This example searches 11 films that contain tantalum for a surface energy of 0.573 J/m², within 0.070 J/m². Using SevenNet with SevenNet-0, we calculate the candidates one by one. Each candidate's mean nearest-neighbour distance has been calculated before, and the values are summarised below.

| candidate | crystal structure | film | mean nearest-neighbour distance (Å) |
|---|---|---|---|
| Ta2O5(010) | Cmmm | 13.0 Å | 1.94 |
| LuTaO4(010) | Pc | 10.2 Å | 1.96 |
| TiTaCN(11-20) | R3m | 4.6 Å | 2.10 |
| TaNb2Ru9(0001) | P-3m1 | 20.0 Å | 2.68 |
| HfTa2O6(10-10) | P-3m1 | 6.3 Å | 2.00 |
| Ti3TaAl6Ni2(100) | P2/m | 13.5 Å | 2.55 |
| Ta6Nb(10-10) | R-3 | 10.6 Å | 2.76 |
| TaNO(001) | P2_1/c | 10.3 Å | 1.97 |
| TaGe2(0001) | P6_222 | 9.0 Å | 2.65 |
| TaNb3N4(11-20) | P-6m2 | 7.4 Å | 2.13 |
| Ta2AsP(010) | Imm2 | 3.4 Å | 2.51 |

Since earlier results for films that contain tantalum show that a larger mean nearest-neighbour distance mostly goes with a higher surface energy, we can use the mean nearest-neighbour distance to guide the choice.

The search starts with Ti3TaAl6Ni2(100), which gives 1.424 J/m². Too high. TaNb3N4(11-20), with a smaller mean nearest-neighbour distance of 2.13 Å, comes next. It yields 1.540 J/m². Contrary to the rule of thumb, TaNb3N4(11-20) takes us further from the target. This shows that the mean nearest-neighbour distance is not the only thing that matters, and we go on. Since the result is too high, Ta2O5(010), whose mean nearest-neighbour distance is smaller at 1.94 Å, was calculated next, giving 0.614 J/m². This crystal therefore meets the target, and the search stops after three runs.